What biaxial strain in the (0001) plane brings the in-plane stress of InNi2SbO6 (R3) to 2.42 GPa, within 0.60 GPa? This was settled by calculations with PBEsol, using the unnamed plane-wave code. No runs can be made at settings other than -2, -1, +1 and +2 %.

First, a run at -2 % was made, giving -5.75 GPa.

So far the value is too low. The next setting, +1 %, was picked on the side indicated by the fact that more stretching needs more tensile stress, and it gave 2.80 GPa.

With this result the target of 2.42 GPa is reached within the tolerance, and the search was ended after two runs.

Exactly 2.42 GPa would be obtained at about +0.87 %, as estimated by interpolation between the runs.